For 13 phosphorus-doped crystals that contain arsenic, the question is which one has a change in volume per atom of -0.916 % within 0.080 %. Runs use PBE with the unnamed plane-wave code, one crystal at a time. Known distance to the site's neighbours of the candidates, from earlier calculations:

```
candidate     crystal structure                     defect  mean distance to neighbours (Å)
ZnCdAs4                    F222  P-doped, cell of 24 atoms                            2.457
Al2In2Sb3As                  Pm  P-doped, cell of 32 atoms                            2.554
InAs                zinc blende  P-doped, cell of 32 atoms                            2.606
Al2SbAs                    P3m1  P-doped, cell of 36 atoms                            2.459
FeReAs                    P-62m  P-doped, cell of 27 atoms                            2.159
CrNiAs                    P-62m  P-doped, cell of 27 atoms                            2.363
Al4Ga4Sb5As3                 Cm  P-doped, cell of 32 atoms                            2.457
Ga7Sb6As                    R3m  P-doped, cell of 42 atoms                            2.451
LaOs4As12                  Im-3  P-doped, cell of 34 atoms                            2.469
AlIn5As6                     Cm  P-doped, cell of 24 atoms                            2.571
Mg2As2O7                   C2/m  P-doped, cell of 33 atoms                            1.557
RbCa2AsSe                 I-4m2  P-doped, cell of 25 atoms                            2.756
CuAsS                      Pnma  P-doped, cell of 24 atoms                            2.265
```

Within phosphorus-doped crystals that contain arsenic, earlier data link a larger distance to the site's neighbours with a larger change in volume per atom in most cases. This guides the choice, and the rule is not applied beyond phosphorus-doped crystals that contain arsenic. The search begins with P-doped Al2In2Sb3As, whose change in volume per atom comes out at -0.748 %. Above target, so a smaller distance to the site's neighbours is needed. P-doped LaOs4As12, at 2.469 Å, gives -0.701 %. Contrary to the rule of thumb, P-doped LaOs4As12 moves the result away from the target, which shows that the distance to the site's neighbours is not the only factor. The search continues. The next candidate, P-doped CrNiAs, has a smaller distance to the site's neighbours of 2.363 Å and gives -1.482 %. A straight line through the last two results puts the target at a distance to the site's neighbours of about 2.440 Å. P-doped Ga7Sb6As comes nearest among those left (2.451 Å) and gives -1.700 %. P-doped Ga7Sb6As goes against the expected trend and lands further from the target. The distance to the site's neighbours alone does not decide, and the search goes on. The next candidate, P-doped Al2SbAs, has a larger distance to the site's neighbours of 2.459 Å and gives -0.652 %. The result exceeds the target. Next is P-doped ZnCdAs4, whose distance to the site's neighbours is smaller at 2.457 Å, and it gives -0.896 %. With this result the crystal meets the target of -0.916 %, after six runs in all.